Which thickness of a film with (10-10) faces gives GaP (wurtzite) an ionisation energy of 5.434 eV, within 0.006 eV? Runs with r2SCAN in the unnamed code settle it. Calculations are limited to the settings 6.6, 10, 13.3 and 16.6 Å.

Starting point: 10 Å, giving 5.459 eV. That is too high, and one run does not show which way to go, so a second run follows at 16.6 Å: 5.418 eV. The target falls between the values at 10 Å and 16.6 Å. The run at 13.3 Å, between the two, gives 5.432 eV. That meets the target 5.434 eV within the tolerance. Search complete after three runs.